## Selecting from crystals that contain arsenic by mean nearest-neighbour distance

Here the search runs over 13 crystals that contain arsenic, seeking a mean nearest-neighbour distance of 2.5263 Å within 0.0200 Å. We compute one candidate at a time, with PBE+D3(BJ) in VASP. The table below gives the known mean atomic mass of each candidate.

```
candidate     structure  mean atomic mass (u)
CdHgAsCl           P3m1                105.84
SbAsTe2S           C2/m                 96.79
SiGeAs2Cl2         Pmm2                 53.58
LuAsTe2Se2        P-6m2                110.51
Sc2Bi2As3Cl3       C2/m                 83.90
GaAs          rock salt                 72.32
Al2Ga2BiAs3          Pm                 78.39
VWAs2Cl2          P-6m2                 75.92
Sb4As3I3           C2/m                109.25
NbAsO4           Pmn2_1                 38.64
Zn3As2            Pn-3m                 69.20
AgBiAsCl            R3m                106.81
Al6Sb3As2P           Cm                 59.00
```

Among crystals that contain arsenic, a higher mean atomic mass has mostly gone together with a larger mean nearest-neighbour distance in earlier results, and we use this to choose. For the first candidate, AgBiAsCl, the calculation gives 2.7589 Å. The result lies above the target. We therefore move to Sc2Bi2As3Cl3, with a lower mean atomic mass of 83.90 u, and obtain 2.6588 Å. From a straight line through the last two results, the target should lie at a mean atomic mass of about 53.57 u. Among the remaining crystals, SiGeAs2Cl2 is closest with 53.58 u. Its result is 2.3626 Å. A straight line through the last two results puts the target at a mean atomic mass of about 70.34 u. Of the candidates left, Zn3As2 comes nearest (69.20 u), and it gives 2.5368 Å. So this crystal is the answer, matching 2.5263 Å closely enough.